### Matching a required band gap within a set of crystals that contain indium

For 14 crystals that contain indium, the band gap is calculated with r2SCAN in VASP 6.6.1, candidate by candidate, until one reaches 1.5 eV within 0.1 eV. Earlier calculations provide the mean nearest-neighbour distance for the candidates as follows.

```
candidate    structure  mean nearest-neighbour distance (Å)
GaInAsP           Ima2                                2.451
AlIn2Sb2P        I-4m2                                2.639
Y2AlInN4         P-4m2                                2.122
InCu2             C2/m                                2.567
Al2In2BN5        I-4m2                                1.912
Al3GaIn6P10         C2                                2.464
In2CdSnO6        P-6m2                                2.075
YScAlInN4         P2/m                                2.203
In3Ag2           P-3m1                                2.869
In5As3P2            C2                                2.585
Al2Ga3InN6          R3                                1.928
AlGaIn2As3P         Cm                                2.470
ScIn3Bi2N6          C2                                2.311
YGa2InN4           I-4                                2.028
```

The choice of candidate follows a trend from earlier results for crystals that contain indium: where the mean nearest-neighbour distance is larger, the band gap is mostly smaller. First calculated is In2CdSnO6. Its band gap comes out as 0.0 eV. Since the value is below the target, a crystal with a smaller mean nearest-neighbour distance is chosen next. This is Al2In2BN5, at 1.912 Å, and it gives 1.4 eV. The value meets the target 1.5 eV within the tolerance, so this crystal is the result of the search.